Selecting from crystals that contain cadmium by formation energy

We look among 10 crystals that contain cadmium for one with a formation energy of -1.21 eV/atom, within 0.03 eV/atom. The candidates are calculated one after the other with r2SCAN, using GPAW 26.7.0. For each candidate we already know the mean atomic mass, as listed below.

```
candidate             mean atomic mass (u)
Zn3CdO4 (I-42m)                       46.6
MgCd7Se2S6 (P3m1)                     72.6
Nb2Cd3Sb2P2 (Cmm2)                    92.1
CdTe (zinc blende)                   120.0
Zn2Cd3HgTe6 (Cm)                     119.5
Mg2ZnCd3Te2Se4 (Cm)                   85.2
Cd3Te2S (Cm)                         104.1
ScAlCdTe4 (I-4)                       99.2
Cd3TeSe2 (P-3m1)                     103.8
Mg3Zn2BeCd2S8 (Cmm2)                  43.4
```

Within crystals that contain cadmium, earlier calculations suggest that a higher mean atomic mass usually comes with a higher formation energy. That tendency guides which candidate is tried next.

1. The first candidate is Nb2Cd3Sb2P2, whose formation energy comes out as 0.02 eV/atom.
2. Since the value exceeds the target, the next candidate should have a lower mean atomic mass. This is Mg3Zn2BeCd2S8, at 43.4 u, which yields -1.21 eV/atom.

Since this agrees with -1.21 eV/atom, the crystal sought has been found, after two runs.